Finding a crystal with a set Drude plasma energy among elemental crystals

Which of 8 elemental crystals has a Drude plasma energy of 8.69 eV, within 0.10 eV? Candidates are calculated one at a time, using LDA in FLEUR. The structures were relaxed beforehand with PBEsol. Earlier calculations supply the Fermi velocity for each candidate. The table below gives them.

```
candidate	structure	mean Fermi velocity (×10⁵ m/s)
Zr	fcc	5.09
Ti	fcc	3.61
Pb	fcc	14.15
Re	hcp	5.65
Ag	fcc	14.18
Mo	bcc	8.03
Os	hcp	7.96
Hf	fcc	4.83
```

For elemental crystals, Fermi velocity and Drude plasma energy tend to rise together. Earlier results show a higher Fermi velocity mostly paired with a higher Drude plasma energy. This steers the choice. The opening candidate, Re, yields 7.87 eV. Too low. Mo, with a higher Fermi velocity of 8.03 ×10⁵ m/s, comes next. It yields 8.88 eV. Linear estimate for the Fermi velocity: about 7.58 ×10⁵ m/s. Nearest remaining candidate: Os, at 7.96 ×10⁵ m/s. Result: 8.63 eV. The result matches 8.69 eV. This crystal is the answer.